# Searching among crystals that contain copper for a given formation energy

The goal is a formation energy of −1.5064 eV/atom, to within 0.0700 eV/atom, among 8 crystals that contain copper. Candidates are calculated one after another with r2SCAN in VASP. The candidates and their mean nearest-neighbour distances, as obtained in earlier calculations:

| candidate | mean nearest-neighbour distance (Å) |
|---|---|
| TiCu6W (Pmm2) | 2.526 |
| In3Ni2Cu3Pd4 (P3m1) | 2.584 |
| Cu3Te2 (P4mm) | 2.621 |
| Cu2AuSb (F-43m) | 2.789 |
| CoNiCuIr (P3m1) | 2.493 |
| CuBiS2 (I-42d) | 2.417 |
| AlCuMo2O8 (P2) | 1.856 |
| Cu2ZnSnS4 (I-42m) | 2.320 |

Among crystals that contain copper, a larger mean nearest-neighbour distance has mostly gone with a higher formation energy in earlier results, and the search uses this.

1. In3Ni2Cu3Pd4 comes first and gives −0.2140 eV/atom.
2. Above the target. Next is AlCuMo2O8, whose mean nearest-neighbour distance is smaller at 1.856 Å, with a result of −2.1825 eV/atom.
3. Below the target. Next is Cu2ZnSnS4, whose mean nearest-neighbour distance is larger at 2.320 Å, with a result of −0.5812 eV/atom.

After three runs, the search ends without a match. The results so far and the search rule place the wanted mean nearest-neighbour distance between 1.856 Å and 2.320 Å, but none of the untried candidates falls in that range. The closest result was that of AlCuMo2O8, at −2.1825 eV/atom.